The target is a minimum direct gap of 2.367 eV for C (diamond). A deviation of up to 0.020 eV is acceptable. We change the thickness of a hydrogen-capped film with (110) faces and calculate with PBEsol in VASP 6.6.1. Only the following settings can be chosen for a run: 5, 10.1, 15.1 and 20.1 Å.

First we try 15.1 Å. We obtain 2.046 eV.

This value is too low. One run does not tell us which way to go. So we make a second run at 10.1 Å, which gives 2.116 eV.

The last step went the right way. It did not go far enough. So we continue to 5 Å, which gives 2.359 eV.

This is within the tolerance. So the search stops here.